### Band gap across films with (010) faces: search for a target value

This search looks through 11 films with (010) faces for a band gap of 0.936 eV, within 0.200 eV. I ran r2SCAN calculations in the unnamed code for one candidate after another.

I start from the mean nearest-neighbour distance of the candidates, which earlier calculations have already determined. The values are listed below.

```
candidate        crystal structure    film  mean nearest-neighbour distance (Å)
Cu4Pd(010)                    I4/m   7.3 Å                                 2.51
Li3Al2GaO6(010)               C2/m   8.5 Å                                 1.88
YNbO4(010)                    C2/c  16.4 Å                                 1.94
Cd2HgSeS2(010)                  Cm   8.3 Å                                 2.51
TiNbSiGe(010)                   Cm   9.1 Å                                 2.56
TiSi(010)                     Pnma   7.2 Å                                 2.44
GaInAsP(010)                    Cm   8.2 Å                                 2.42
TiW7(010)                     Cmmm   8.9 Å                                 2.69
SiGeO4(010)                 P2_1/c   6.6 Å                                 1.75
HfTa2NbC4(010)                C2/m   7.9 Å                                 2.15
Nb2VSn(010)                   Ama2   7.3 Å                                 2.56
```

For films with (010) faces, earlier results show that a larger mean nearest-neighbour distance mostly goes with a smaller band gap, and I choose the next candidate on that basis.

I began with YNbO4(010), whose band gap I calculated as 3.841 eV. Since the value exceeds the target, I took Cu4Pd(010), whose mean nearest-neighbour distance is larger at 2.51 Å. The result was 0.000 eV. Linear estimate: mean nearest-neighbour distance of about 2.37 Å. Nearest remaining candidate: GaInAsP(010), 2.42 Å. Result: 1.759 eV. By a linear estimate from the last two results, the target corresponds to a mean nearest-neighbour distance near 2.46 Å. The closest candidate left is TiSi(010), at 2.44 Å. It gave 0.000 eV. I stopped after four runs without finding the crystal. Given the search rule and my results, its mean nearest-neighbour distance should lie between 2.42 Å and 2.44 Å, and every untried candidate falls outside that range. The best I reached was 1.759 eV for GaInAsP(010).